### Which of the crystals that contain yttrium has the wanted formation energy

The question was which of these 13 crystals that contain yttrium has a formation energy of −3.145 eV/atom, give or take 0.100 eV/atom. I ran the candidates one by one with HSE06 in the unnamed code.

Here is the mean nearest-neighbour distance of each candidate from earlier calculations.

| candidate | structure | mean nearest-neighbour distance (Å) |
|---|---|---|
| LaYV2O8 | I-4 | 1.83 |
| YNbO4 | I4_1/a | 1.94 |
| Y2Sc4As3Te3 | P-1 | 2.79 |
| LaYGa2O6 | R32 | 2.04 |
| Y3CuN | Pm-3m | 2.57 |
| YCuO2 | R-3m | 1.93 |
| YTe | WC type | 3.11 |
| Gd3YSc4O12 | Pm | 2.12 |
| Y5ScAs3Te3 | Cm | 2.87 |
| YHfN2 | R-3m | 2.30 |
| Y3Mg2Zn | P-3m1 | 3.21 |
| Y3Mg2In | P-3m1 | 3.21 |
| Y2Sc2InN5 | C2/m | 2.27 |

Among crystals that contain yttrium, a larger mean nearest-neighbour distance mostly goes with a higher formation energy. That guides the choice here. Y3Mg2In came first, with a result of −0.345 eV/atom. That is too high, so I picked a crystal with a smaller mean nearest-neighbour distance: YCuO2, at 1.93 Å. It gave −2.541 eV/atom. The value was too high, so the next candidate needed a smaller mean nearest-neighbour distance. LaYV2O8 has 1.83 Å. Its result was −3.111 eV/atom. This one fits, so I stopped here.